I wanted to find the pressure at which AlGaB2N4 (R3m) has a lattice parameter c of 28.2729 Å (tolerance 0.0100 Å), so I ran UPET with PET-OMAD-S at several settings. Any run I do has to be at one of 0, 3, 6 and 9 GPa, as no other settings are possible.

Starting at 0 GPa, I got a value of 28.3534 Å. The last result was too high, and since pressure usually shortens the lattice parameters, 3 GPa was the sensible next setting. That run gave 28.2684 Å.

That falls within the tolerance, so I did not need further runs. It took two runs in all. Interpolating between the runs, exactly 28.2729 Å would be reached at about 2.84 GPa.